**Finding the pressure that gives Al2O3 (R-3c) a chosen lattice parameter a**

Which pressure gives Al2O3 (R-3c) a lattice parameter a of 4.6156 Å, within 0.0050 Å? To find out, we calculate the lattice parameter a with rigid-ion Morse in LAMMPS at several settings. The choice is restricted to 0, 5, 10, 15 and 20 GPa, since these are the only settings at which a run can be made.

We begin at 5 GPa and obtain 4.6847 Å.

So far the value is too high. Physics gives a clear hint here: pressure usually shortens the lattice parameters. Following that hint, we move to 15 GPa and obtain 4.6370 Å.

By a straight-line estimate from the two latest runs, we need about 19.5 GPa. The closest setting is 20 GPa, which gives 4.6155 Å.

We have our answer: 20 GPa, giving 4.6155 Å. It took three runs to get there.